# Searching films that contain oxygen for a target electron affinity

Which of 13 films that contain oxygen has an electron affinity of 3.366 eV, within 0.200 eV? Each candidate is calculated in turn. The calculations use PBEsol in VASP. The structures used here come from an earlier relaxation with PBE.

Earlier calculations give the band gap of each candidate. The table lists them.

| candidate | crystal structure | film | band gap (eV) |
|---|---|---|---|
| SiGeN2O(010) | Cc | 5.7 Å | 1.9 |
| SiO2(100) | Pna2_1 | 10.3 Å | 2.3 |
| Si2SnO6(001) | C2/c | 10.2 Å | 1.4 |
| ScInO3(100) | C2/m | 5.8 Å | 2.6 |
| HfSiO4(110) | F-43m | 8.7 Å | 0.8 |
| AlBiO3(11-20) | R3c | 10.8 Å | 2.3 |
| GeSnO4(110) | I4_1md | 9.4 Å | 1.5 |
| LiNbO3(11-20) | R3c | 5.2 Å | 3.3 |
| MgZn2O3(010) | – | 15 Å, Zn at the surface | 1.5 |
| SnO2(100) | rutile | 7.2 Å | 1.5 |
| Sr2MgB2O6(100) | C2/m | 8.0 Å | 3.3 |
| KBrO3(11-20) | R3m | 18.1 Å | 4.1 |
| LaAsO3(001) | P2_1/m | 6.1 Å | 3.1 |

Among films that contain oxygen, a larger band gap mostly goes with a smaller electron affinity. Earlier results show this. The choice of candidate follows from it.

1. A first calculation for KBrO3(11-20) gives 2.358 eV.
2. The value falls short. A smaller band gap should help. LiNbO3(11-20) has 3.3 eV and gives 3.503 eV.

That is the crystal looked for. No further candidates are needed.